The pressure at which the density of Li2AuSn (F-43m) reaches 8.989 g/cm³, within 0.070 g/cm³, is sought here by calculations with PBEsol in VASP 6.6.1. The settings considered here are restricted to 0, 4, 8 and 16 GPa.

An initial run is made at 4 GPa and results in 8.657 g/cm³.

It is known that pressure raises the density. With the current value too low, the calculation was therefore repeated at 8 GPa, which yielded 9.031 g/cm³. This lies within the tolerance, and the search was concluded after two runs.